The aim is a density of 19.952 g/cm³ for W (bcc), with a tolerance of 0.040 g/cm³. The required biaxial strain in the (001) plane is located by a series of r2SCAN calculations in the unnamed plane-wave code. The settings considered here are restricted to -3, -2, -1 and 0 %.

At -2 %, a value of 19.673 g/cm³ is obtained.

It is known that stretching a crystal usually lowers its density. With the current value too low, the calculation was therefore repeated at -3 %, which yielded 19.925 g/cm³.

The result is therefore sufficiently close to the target of 19.952 g/cm³, and no further runs were needed.